Question: at what strain along [001] under uniaxial stress does the volume per atom of Zr2HfNbO8 (Pmm2) reach 11.338 Å³, within 0.010 Å³? I answered this with MACE-MPA-0 calculations in MACE. There are no runs outside -1.6, -0.8, 0, +0.8 and +1.6 %, so intermediate settings cannot be checked.

The initial calculation at +1.6 % gives 11.526 Å³. The value so far is too high. Since stretching a crystal usually gives it more volume, the next setting to try is +0.8 %, which gives 11.462 Å³.

A straight line through the last two runs hits the target at about -0.75 %. The nearest available setting is -0.8 %, which gives 11.333 Å³. That is close enough to 11.338 Å³ to be within the tolerance, so no further runs are needed.